Which of 13 films that contain ruthenium has a work function of 4.470 eV, within 0.040 eV? Each candidate is calculated in turn. The calculations use PBEsol in GPAW. The mean nearest-neighbour distance of every candidate is known from earlier calculations. It is listed below.

```
candidate,crystal structure,film,mean nearest-neighbour distance (Å)
TiGaNiRu(110),P4mm,4.3 Å,2.449
Fe3Co5Ru2(010),–,"10 Å, Ru at the surface",2.401
Al4RuOs(110),C2/m,8.8 Å,2.540
Al6CuRu2(100),C2/m,12.5 Å,2.569
RuSi(110),CsCl type,12.4 Å,2.474
HfRu(110),CsCl type,11.3 Å,2.725
BaRu2As2(101),I4/mmm,7.8 Å,2.591
CuRuBC(010),Amm2,7.0 Å,1.843
Al3Ru2(110),I4/mmm,4.3 Å,2.545
AgRu(11-20),WC type,4.0 Å,2.532
TiTaRu2Ge2(001),–,"12 Å, Ta at the surface",2.601
SrRu2As2(100),I4/mmm,8.3 Å,2.560
Ti2CuRu(110),P4/mmm,8.6 Å,2.559
```

The candidates are films that contain ruthenium. For such films that contain ruthenium, earlier results link a larger mean nearest-neighbour distance with a smaller work function in most cases. The choice relies on this link.

1. A first calculation for Fe3Co5Ru2(010) gives 5.153 eV.
2. Too high. The next pick is HfRu(110), whose mean nearest-neighbour distance is larger, at 2.725 Å. The result is 4.439 eV.

It matches the target of 4.470 eV. The search stops after two runs.